### The density of crystals that contain lead and the search for a set value

Which of 11 crystals that contain lead has a density of 10.718 g/cm³, within 0.200 g/cm³? We calculate the density with EAM in LAMMPS 22 Jul 2025, one candidate at a time.

The table below gives the mean atomic mass of all candidates. These values are known beforehand.

```
candidate           mean atomic mass (u)
AlPb (R-3m)                        117.1
Al3Pb (Cu3Au type)                  72.0
Mg5Pb (P-62m)                       54.8
AgPb3 (Fm-3m)                      182.4
AuPb4 (Ccce)                       205.2
Ag3Pb (Cu3Au type)                 132.7
Cu3Pb (R-3m)                        99.5
AgPb (P4/mmm)                      157.5
Au3Pb (Cu3Au type)                 199.5
MgPb3 (P-6m2)                      161.5
AlPb (C2/m)                        117.1
```

Among crystals that contain lead, earlier results link mean atomic mass and density: those with a higher mean atomic mass mostly have a higher density. This helps us pick.

The first candidate is Au3Pb. Its density comes out at 16.511 g/cm³. The result is above the target. Next: a crystal with a lower mean atomic mass, namely AlPb (R-3m) (117.1 u). Result: 7.835 g/cm³. From a straight line through the two most recent points, a mean atomic mass of about 144.5 u is expected to meet the target. Among those left, Ag3Pb (132.7 u) is nearest, and its result is 10.850 g/cm³. So the search ends with this crystal, close enough to 10.718 g/cm³.